In this part we want to find the strain along [1-100] under uniaxial stress at which the volume per atom of BN (P6_3/mmc) reaches 8.99 Å³, within 0.01 Å³. To answer this we ran calculations with rev-vdW-DF2 in VASP. Our choice was restricted to the settings we could actually run, which were -1.6, -0.8, 0, +0.8 and +1.6 %.

At 0 %, the result is 8.93 Å³. Our current value is too low. From physics we expect that stretching a crystal usually gives it more volume. Following that, we chose +1.6 %, and it gave 9.05 Å³. The linear estimate from the last two runs is about +0.80 %. We used +0.8 %, the nearest available setting, which gives 8.99 Å³. This is close enough to 8.99 Å³, and we are done after three runs.